Search over the thickness of a hydrogen-capped film with (110) faces for SiC (zinc blende), target minimum direct gap 3.44 eV, tolerance 0.05 eV. Method HSE06@PBE, program GPAW. Geometries come from an earlier relaxation with PBE. Available settings for the runs: 6.2, 10.8, 15.5 and 20.1 Å. No other values can be run.

The first calculation, at 20.1 Å, yields 2.53 eV.

The starting setting was the end of the available range, and its value was too low. The search can move in one direction only. Next: 10.8 Å, giving 2.86 eV.

Still short of the target. Next run further on, at 6.2 Å: 3.45 eV.

The target was 3.44 eV, and this result is within tolerance. Done.